The goal was to identify which of 10 point defects in crystals that contain tantalum has a substitution energy of 0.9 eV to within 0.1 eV. For this purpose, the substitution energy was calculated with r2SCAN in the unnamed plane-wave code, one candidate after another. The candidates and their change in volume per atom, taken from earlier calculations, are summarised in the following table.

| candidate | crystal structure | defect | change in volume (%) |
|---|---|---|---|
| Ta2O5 | C2/c | Ce-doped, cell of 42 atoms | 2.626 |
| Ta2GaC | P6_3/mmc | Sn-doped, cell of 32 atoms | 1.272 |
| TaC | rock salt | Cr-doped, cell of 32 atoms | −0.757 |
| TaSi4C5 | P3m1 | Ga-doped, cell of 40 atoms | −0.921 |
| Ta2Nb4C3 | Cm | Mo-doped, cell of 27 atoms | −0.709 |
| Ta2CN | Cmc2_1 | S-doped, cell of 32 atoms | 2.644 |
| Ta5Si3 | I4/mcm | Al-doped, cell of 32 atoms | 0.636 |
| Ta | bcc | Ni-doped, cell of 32 atoms | −1.232 |
| TaNb3Al12 | P2/m | Ga-doped, cell of 32 atoms | 0.008 |
| TaB2 | P6/mmm | Ti-doped, cell of 24 atoms | −0.816 |

Since earlier results for point defects in crystals that contain tantalum show that a higher substitution energy is mostly found where the change in volume per atom is larger, the search was directed accordingly.

The initial calculation, for Al-doped Ta5Si3, gives 0.6 eV. The value falls short of the target, and we therefore selected Sn-doped Ta2GaC, whose change in volume per atom of 1.272 % is larger. Its calculation gives 0.9 eV. Its value matches the target of 0.9 eV within the tolerance, so this is the crystal that was sought.